### Tuning the lattice parameter a of CdTe (zinc blende) by share of Te replaced by Se

For CdTe (zinc blende), the share of Te replaced by Se is varied until the lattice parameter a comes within 0.02 Å of 6.36 Å, with each setting calculated in LAMMPS at the bond-order level. Calculations can be performed only at 0, 25, 50, 75 and 100 %.

Starting at 100 %, the first result is 6.04 Å. With the first run made at a limit of the range and its value too low, settings on only one side are left for consideration. 75 % is selected next. The result is 6.15 Å. A linear estimate places the target at about 27 %. Since 25 % is the nearest setting available, the next run is made there, with a result of 6.37 Å. The search therefore ends, the target of 6.36 Å having been reached within the tolerance after three runs.